The question addressed was at which biaxial strain in the (010) plane the volume per atom of WMo3Se8 (Pmm2) attains 19.52 Å³, within 0.05 Å³. It was answered by PBE+D3(BJ) calculations performed with VASP. The accessible settings are restricted to -1.5, -0.75, 0, +0.75 and +1.5 %, and no runs are possible at any other value.

At 0 %, a value of 19.77 Å³ was obtained in the first run. A value that is too high has been obtained up to this point. Since stretching a crystal usually gives it more volume, the setting -1.5 % is selected next, and the result is 19.31 Å³. A linear estimate from the two most recent runs gives about -0.82 %. Since -0.75 % is the nearest available setting, it was used. The result was 19.54 Å³. The target of 19.52 Å³ is thus met within the tolerance, and the search is ended after three runs.